**Tuning the band gap of Sb2S3 (single layer) by share of S replaced by Se**

The share of S replaced by Se is sought at which the band gap of Sb2S3 (single layer) comes to 1.16 eV, within 0.02 eV. The band gap is calculated with PBEsol in VASP. Restriction: the setting is limited to 0, 16.7, 66.7, 83.3 and 100 %.

Run 1 (83.3 %): 0.97 eV. Below the target, with no direction known from a single run. Run 2, at 16.7 %: 1.16 eV. The result lies within the tolerance around the target 1.16 eV. The search stops after two runs.